Screening films with (001) faces for a target ionisation energy

The goal is an ionisation energy of 4.06 eV, within 0.20 eV, among 15 films with (001) faces. The candidates are calculated one by one with PBE in GPAW. These calculations start from structures that had already been relaxed with r2SCAN. Below is the band gap of every candidate as obtained in earlier calculations.

```
candidate    crystal structure    film  band gap (eV)
Ag4WO4(001)             I4/mmm   9.7 Å           1.41
MgSe(001)            rock salt   5.4 Å           2.38
InCl(001)                 Cmcm   6.7 Å           2.05
MgS(001)             rock salt   7.8 Å           2.80
SiGeO4(001)                 C2  19.0 Å           3.17
MgF2(001)                 Pa-3   9.9 Å           5.73
SnSe(001)            rock salt  12.0 Å           0.70
ZnS(001)              P4_2/mnm  15.2 Å           2.40
TaNO(001)               P2_1/c  10.3 Å           1.81
ZrGeO4(001)             I4_1/a  10.5 Å           3.88
CsI3(001)                 Pnma  15.1 Å           1.93
NaH(001)             rock salt   7.2 Å           3.21
NaIO4(001)              I4_1/a  14.7 Å           2.41
InAs(001)                 Pa-3   3.7 Å           1.72
AuTeI(001)              P2_1/c   7.1 Å           1.24
```

Earlier results for films with (001) faces show that those with a larger band gap mostly have a higher ionisation energy, and this guides which candidate to try next. The first candidate is SiGeO4(001), and its ionisation energy comes out as 8.05 eV. The target lies below this value. The next crystal should have a smaller band gap, and SnSe(001), at 0.70 eV, is chosen. Its result is 4.15 eV. With this result the search is complete, as this crystal is the one we set out to find.